# Which crystal fits? A target shear modulus among crystals of four elements

We search 11 crystals of four elements for a shear modulus of 29.84 GPa, within 3.00 GPa. Each candidate needs its own calculation. These use PET-MAD-S 1.6+D3(BJ) in UPET. The volume per atom of each candidate was calculated earlier. The next table gives these values.

| candidate | volume per atom (Å³) |
|---|---|
| W2Mo2TeSe7 (P3m1) | 21.3 |
| Ti2Pt2SiGe (P-4m2) | 16.9 |
| MgAg2GeTe4 (Ama2) | 31.4 |
| GaInHgTe4 (Aem2) | 33.2 |
| Ga3In2SbAs4 (I-4m2) | 25.7 |
| BiSb3Te2Se4 (Pm) | 29.3 |
| SiGeSn2O8 (Cmmm) | 10.2 |
| Bi4TeSe3S2 (Cm) | 28.6 |
| Li2BiSbO6 (R3) | 10.7 |
| In3SbAsP (Imm2) | 29.1 |
| AlInAsP (Pmm2) | 23.9 |

The choice is guided by earlier results for crystals of four elements. In those, the volume per atom and the shear modulus mostly move in opposite directions. A larger volume per atom therefore points to a lower shear modulus.

The first calculation is for BiSb3Te2Se4. It gives 18.80 GPa.

The result is below the target. The next candidate should have a smaller volume per atom. We take Ga3In2SbAs4, whose volume per atom is 25.7 Å³. It gives 30.69 GPa.

The result is close enough to the target. This crystal is the answer.